## Selecting from crystals that contain indium by shear modulus

Among 14 crystals that contain indium, we look for a shear modulus of 34.44 GPa, to within 3.00 GPa, running SevenNet-l3i5 in SevenNet for one candidate after another. From earlier calculations, each candidate has a known mean nearest-neighbour distance:

```
candidate             mean nearest-neighbour distance (Å)
ScZn4InO7 (P6_3/mmc)                                2.010
Sc2AlInN4 (Cmmm)                                    2.177
ScAlIn2O6 (R-3)                                     1.998
Ga4InSb5 (Imm2)                                     2.697
InAgO (P4/mmm)                                      2.328
AlInCdO4 (R3m)                                      2.018
ScInN2 (Pmm2)                                       2.287
Ga4In2As3P3 (Cm)                                    2.451
Ga3In4As7 (R3m)                                     2.567
GaInP2 (P3m1)                                       2.441
GaInAsN (Pm)                                        2.181
YSc4AlIn2N8 (Pm)                                    2.217
ScZn2InO5 (P6_3/mmc)                                2.023
GaIn5N6 (R3)                                        2.092
```

Earlier results for crystals that contain indium show that those with a larger mean nearest-neighbour distance mostly have a lower shear modulus. This guides the choice.

A first calculation, for ScZn4InO7, returns 46.89 GPa. Since the result exceeds the target, GaIn5N6 follows, with a larger mean nearest-neighbour distance of 2.092 Å, and yields 55.33 GPa. Against expectation, GaIn5N6 lands further from the target. Clearly mean nearest-neighbour distance alone does not decide, and the search continues. With the value too high, YSc4AlIn2N8 is tried next for its larger mean nearest-neighbour distance of 2.217 Å. Result: 89.47 GPa. This time the rule fails: YSc4AlIn2N8 moves away from the target, so more than mean nearest-neighbour distance is at play. The search proceeds. With the value too high, Ga3In4As7 is tried next for its larger mean nearest-neighbour distance of 2.567 Å. Result: 24.08 GPa. From the last two results, a straight line points to a mean nearest-neighbour distance near 2.512 Å. Running Ga4In2As3P3, at 2.451 Å, gives 33.66 GPa. With a result matching 34.44 GPa, this crystal is the one looked for. It took five runs.